Among 8 crystals of three elements, we look for one with a formation energy of -3.23 eV/atom, within 0.07 eV/atom. The formation energy is calculated for one candidate at a time with SevenNet-0 in SevenNet.

Each candidate comes with a known mean atomic mass, as listed here.

| candidate | mean atomic mass (u) |
|---|---|
| Cd2TeSe (P3m1) | 107.85 |
| AlInO3 (Cm) | 37.96 |
| AlInO3 (R3c) | 37.96 |
| Li2AgF4 (Cmmm) | 28.25 |
| Al4CuRu (I422) | 45.42 |
| Co2CuRu (Cm) | 70.62 |
| HfNbN2 (C2) | 74.85 |
| ScAlO3 (R-3) | 23.99 |

For crystals of three elements, earlier results suggest a useful rule: where the mean atomic mass is higher, the formation energy is mostly higher too. This helps decide which candidate to try. The calculation for AlInO3 (Cm), the first candidate, gives -2.19 eV/atom. The result is above the target. Turning to a crystal with a lower mean atomic mass, we pick ScAlO3 (23.99 u) and get -3.27 eV/atom. With this, the target of -3.23 eV/atom is met within the tolerance, and the search among the crystals is over.